The task is to find, among 10 crystals of the CsCl type, one with a lattice parameter a of 3.23 Å, give or take 0.04 Å. Candidates are calculated one by one with MS-B86bl in VASP.

For every candidate, the mean atomic mass is known in advance:

| candidate | mean atomic mass (u) |
|---|---|
| CaSe | 59.5 |
| CoSi | 43.5 |
| PbSe | 143.1 |
| BaSe | 108.2 |
| CuPd | 85.0 |
| MnCo | 56.9 |
| ZrCo | 75.1 |
| TiTa | 114.4 |
| SrSe | 83.3 |
| VCo | 54.9 |

For crystals of the CsCl type, past results indicate that the mean atomic mass and the lattice parameter a tend to rise together. A higher mean atomic mass therefore points to a larger lattice parameter a, which informs the next choice. First up is PbSe: its lattice parameter a comes out at 3.76 Å. Too high, so we turn to a lower mean atomic mass, choosing BaSe (108.2 u), which gives 4.01 Å. Contrary to the rule of thumb, BaSe takes us further from the target, a reminder that the mean atomic mass is not the whole story. We carry on. Since the value is above the target, a crystal with a lower mean atomic mass comes next. VCo, whose mean atomic mass is 54.9 u, yields 2.89 Å. Joining the last two results with a straight line gives a mean atomic mass of about 71.1 u for the target, and among the remaining crystals ZrCo (75.1 u) lies nearest. Its result is 3.20 Å. This is the crystal being sought, so the search ends here.